**Finding the biaxial strain in the (001) plane that sets the density of Zr2Ge2SnC (I-4m2)**

Here the biaxial strain in the (001) plane is varied until the density of Zr2Ge2SnC (I-4m2) lies within 0.01 g/cm³ of 5.49 g/cm³. Every run uses r2SCAN and the program VASP 6.6.1. Runs are available at -4.5, -3, -1.5 and 0 % only, so the answer must be sought among these settings.

Starting at 0 %, the result is 5.36 g/cm³. It is known that stretching a crystal usually lowers its density. With the present result too low, that points us towards -1.5 %, and the calculation there gives 5.40 g/cm³. A linear estimate from the last two runs puts the target at roughly -4.9 %. The nearest setting we can use is -4.5 %, and there the result is 5.49 g/cm³. We are within the tolerance, so the search is complete.